For NbSbTe4 (single layer), the strain along the line at right angles to a shortest lattice vector under uniaxial stress is sought at which the density of states near the Fermi level equals 0.70 states/eV per atom to within 0.01 states/eV per atom. The calculations employ PBEsol and were run in VASP. Calculations can be carried out only at the following settings: 0, +1, +2 and +3 %.

The initial run was made at +1 % and produced 0.63 states/eV per atom.
This value is too low, and a single run does not show in which direction to proceed. A second run was therefore made at +3 %, giving 0.70 states/eV per atom.
The result is within the tolerance, so no further runs are required.